Dependence of the mean nearest-neighbour distance of TaVH (Cm) on the biaxial strain in the (001) plane

For TaVH (Cm), the biaxial strain in the (001) plane is varied until the calculated mean nearest-neighbour distance equals 1.8394 Å within 0.0008 Å. All runs use PET-OMat-S in UPET 0.3.1. Calculations are available only at the settings -3, -2, -1 and 0 %.

Starting at 0 %, the calculation produces 1.8493 Å.

At this stage the value was too high. It is known that stretching a crystal usually moves its atoms apart. The search therefore turned to -1 %, and the result was 1.8453 Å.

A further step in the same direction is needed, as the target was not yet reached. At -3 %, the result is 1.8341 Å.

The last two results, joined by a straight line, point to about -2.1 %. Since the nearest available setting is -2 %, the next run is made there. It gives 1.8397 Å.

At -2 %, the value of 1.8397 Å lies within the tolerance, so -2 % is the answer. In total, four runs were needed.